# Finding the biaxial strain in the (10-10) plane that gives Cd5SeS4 (R3m) a target strain normal to the plane

Target: a strain normal to the plane of -1.7 % for Cd5SeS4 (R3m), within 0.2 %. The setting varied is biaxial strain in the (10-10) plane, and each run is carried out with PBEsol in VASP. The workflow supports runs at the following settings only: -1.6, -0.8, +0.8 and +1.6 %.

We start at +0.8 %, which gives -0.9 %.
Because a crystal that is stretched in a plane usually gets thinner across it and the current value is too high, the workflow selects +1.6 % as the next setting. It returns -1.8 %.
With this value inside the tolerance, the workflow finishes.